Selecting from germanium-doped crystals by substitution energy

Among 12 germanium-doped crystals, we look for one whose substitution energy is 0.960 eV, allowing 0.100 eV. Each candidate's substitution energy is calculated in turn using PBEsol in the unnamed plane-wave code.

For reference, the table lists the change in volume per atom of each candidate, taken from earlier calculations.

```
candidate   crystal structure                      defect  change in volume (%)
Al4Bi2O9                 Pbam  Ge-doped, cell of 30 atoms                 −1.01
AlGaSbP                   R3m  Ge-doped, cell of 28 atoms                  0.35
TiNbAl2Ru4               R-3m  Ge-doped, cell of 32 atoms                 −0.01
SrSnO3                   Imma  Ge-doped, cell of 30 atoms                 −2.68
SrSiO3       cubic perovskite  Ge-doped, cell of 40 atoms                  1.57
Nb2Si3C5                 P3m1  Ge-doped, cell of 40 atoms                  2.47
ZrHfSi2                P2_1/m  Ge-doped, cell of 32 atoms                  0.38
CdAg2SiS4              Pmn2_1  Ge-doped, cell of 32 atoms                  0.86
MgAl2O4                spinel  Ge-doped, cell of 56 atoms                  1.43
AlAu4                    R-3m  Ge-doped, cell of 35 atoms                  0.42
Cd2Si2As3P                 C2  Ge-doped, cell of 32 atoms                  0.98
BeSiN2                 Pna2_1  Ge-doped, cell of 32 atoms                  1.23
```

Earlier results for germanium-doped crystals show that those with a larger change in volume per atom mostly have a higher substitution energy, and we use this to guide the choice of the next candidate. The search starts with Ge-doped TiNbAl2Ru4, for which the result is 0.111 eV. Since the result is below the target, we turn to a crystal with a larger change in volume per atom, namely Ge-doped CdAg2SiS4 (0.86 %). It gives 0.977 eV. This crystal satisfies the target of 0.960 eV, which ends the search.